A search over biaxial strain in the (0001) plane for a given in-plane stress in ZrSiC2 (P3m1)

At what biaxial strain in the (0001) plane does the in-plane stress of ZrSiC2 (P3m1) come to -3.05 GPa, within 0.70 GPa? Calculations with LDA in CP2K 2026.2 will settle this. The calculations are limited to a fixed set of settings, namely -2, -1, +1 and +2 %, and no values in between are available.

The first calculation is done at +1 %. It gives 3.18 GPa. The value so far is too high. Since more stretching needs more tensile stress, the next setting should lie on the side this indicates, and so we take -2 %, which gives -7.20 GPa.

The straight line through the two most recent results crosses the target close to -0.8 %. So we run at -1 %, the nearest setting, and get -3.45 GPa. That lies within the tolerance of the target, so the search ends here.